Among 12 crystals of two elements, we look for one whose density is 4.9 g/cm³, give or take 0.2 g/cm³, using PBE in the unnamed plane-wave code to calculate one candidate after another. What is known in advance is the mean atomic mass of each candidate, given in the following table.

```
candidate,structure,mean atomic mass (u)
W2Ge,cubic Laves,146.77
MoS,CsCl type,64.00
SnP5,P4/mmm,45.60
Na3Fe,P6_3/mmc,31.20
MoSi2,P4/mmm,50.71
Si4Ge,I4_1/a,36.99
SnAs2,F-43m,89.52
AuSi3,Cu3Au type,70.31
SiGe7,R-3m,67.06
OsGe7,Fm-3m,87.33
ZrH4,P-6m2,19.05
Be2Cd,Pnnm,43.48
```

Within crystals of two elements, earlier results link a higher mean atomic mass to a higher density in most cases. That link steers the choice.

First up is SnAs2, which gives 5.8 g/cm³.

The result lies above the target. We move to a crystal with a lower mean atomic mass, OsGe7 (87.33 u), and get 4.9 g/cm³.

OsGe7 meets the target with 4.9 g/cm³, after two runs.